Workflow record: mean nearest-neighbour distance of PbO (single layer) controlled by strain along the line at right angles to a shortest lattice vector under uniaxial stress

The question was which strain along the line at right angles to a shortest lattice vector under uniaxial stress gave PbO (single layer) a mean nearest-neighbour distance of 2.3499 Å, within 0.0010 Å. It was answered with calculations using MACE-MPA-0 in MACE 0.3.16. Runs were possible only at the following settings: 0, +1.5, +3 and +6 %.

The first run, at 0 %, gave 2.3580 Å.

A value that was too high came from the first run, which had used the setting at the end of the range. The search therefore continued with +1.5 % on the only side left, and this run gave 2.3502 Å.

This met the tolerance, and no further runs were needed. In total, two runs were made.